### A target density in crystals that contain selenium

Take 12 crystals that contain selenium. We're looking for a density of 6.945 g/cm³, to within 0.100 g/cm³. We compute one candidate at a time, with r2SCAN+D3(BJ) in VASP 6.6.1.

First, the mean atomic mass. We already have it for all of them:

\begin{tabular}{lrr}
\hline
candidate & structure & mean atomic mass (u) \\
\hline
Bi2Te2Se & Cm & 150.4 \\
NbW3Te5Se3 & Pm & 126.6 \\
HfPtSe4 & C2/m & 114.9 \\
InSbSe3 & C2/m & 94.7 \\
Sn3Se2S4 & C2/m & 71.4 \\
Ga2In2TeSe3 & P3m1 & 91.7 \\
Hf2TiSe6 & C2/m & 97.6 \\
Pt2Se3S & P2\_1/m & 109.9 \\
BiSb5Te7Se2 & Cm & 124.6 \\
Ta3MoSeS7 & P3m1 & 78.5 \\
Zr2HfTaSe8 & C2/m & 97.8 \\
ZrHf3Se8 & P-1 & 104.9 \\
\hline
\end{tabular}

In crystals that contain selenium, earlier results link the two. A higher mean atomic mass mostly means a higher density. We let that steer the choice.

Start with Ta3MoSeS7. It comes out at 6.715 g/cm³. The value is too low, so we move to a higher mean atomic mass. We take InSbSe3 (94.7 u) and get 6.025 g/cm³. The rule of thumb didn't hold for InSbSe3. Its result is further from the target. The mean atomic mass alone doesn't decide it. We carry on. We are below the target, so I chose Pt2Se3S, which has a higher mean atomic mass (109.9 u). The calculation gives 8.894 g/cm³. Linear estimate: a mean atomic mass of about 99.6 u. Closest remaining: Zr2HfTaSe8, at 97.8 u. Value: 6.663 g/cm³. Too low. So next we want a higher mean atomic mass. That's ZrHf3Se8, at 104.9 u. It gives 6.911 g/cm³. This crystal fits. The search ends here.